Search among crystals of space group I-4m2 that contain antimony for a target minimum optical phonon frequency

This search looked among 9 crystals of space group I-4m2 that contain antimony for one with a minimum optical phonon frequency of 53.14 cm⁻¹, within 1.00 cm⁻¹. Candidates were calculated one after another using PBEsol in Quantum ESPRESSO 7.5.

Earlier calculations had already given the volume per atom for every candidate, as shown in the following table.

\begin{tabular}{lr}
\hline
candidate & volume per atom (Å³) \\
\hline
In3SbAs2 & 30.251 \\
Al2BSb2As & 23.120 \\
AlIn2Sb3 & 32.584 \\
Al2GaSbAs2 & 24.787 \\
Al2BSb3 & 25.131 \\
Ga3SbAs2 & 24.569 \\
Al3SbAs2 & 24.857 \\
In3SbP2 & 28.184 \\
AlIn2Sb2P & 29.523 \\
\hline
\end{tabular}

Among crystals of space group I-4m2 that contain antimony, a larger volume per atom mostly went with a lower minimum optical phonon frequency in earlier results, and the search made use of this. Al2BSb2As was taken as the first candidate. Its minimum optical phonon frequency was 65.67 cm⁻¹. Being too high, this pointed to a crystal with a larger volume per atom. The choice was Al2BSb3, with 25.131 Å³, and it gave 52.90 cm⁻¹. This crystal met the target of 53.14 cm⁻¹ and was therefore the one sought.